Films with (11-20) faces that contain nitrogen: a search by ionisation energy

Task: among 11 films with (11-20) faces that contain nitrogen, find one with an ionisation energy of 5.25 eV, within 0.07 eV. Each candidate is calculated in turn with PBE in Quantum ESPRESSO. Earlier calculations give the mean nearest-neighbour distance of each candidate. The table lists them.

```
candidate        crystal structure                   film  mean nearest-neighbour distance (Å)
ScInN2(11-20)                 R-3m                  6.6 Å                                 2.13
GaAlN2(11-20)                 P3m1                  4.8 Å                                 1.85
Sc3AlN4(11-20)                R-3m                  6.3 Å                                 2.01
Sr2NF(11-20)                  R-3m                  5.7 Å                                 2.47
AlBN2(11-20)                  P3m1                  8.6 Å                                 1.60
YSc2AlN4(11-20)                R3m                  4.8 Å                                 2.01
AlB3N4(11-20)                 P3m1                  4.1 Å                                 1.53
Y2ScInN4(11-20)               R-3m                  6.8 Å                                 2.16
InN(11-20)                wurtzite                  7.2 Å                                 2.12
ScAlN2(11-20)                 P3m1                  8.4 Å                                 1.91
In2B2P3N(11-20)                  –  7 Å, N at the surface                                 1.91
```

The rule for films with (11-20) faces that contain nitrogen is simple. A larger mean nearest-neighbour distance mostly comes with a lower ionisation energy. So mean nearest-neighbour distance guides the search. ScAlN2(11-20) is calculated first. Its ionisation energy is 4.27 eV. This is too low, so we need a smaller mean nearest-neighbour distance. AlBN2(11-20) has 1.60 Å. Its result is 5.13 eV. Draw a straight line through the last two results. It meets the target at a mean nearest-neighbour distance of about 1.56 Å. So we try AlB3N4(11-20), whose mean nearest-neighbour distance is 1.53 Å. It gives 5.25 eV. This crystal fits. The search stops here.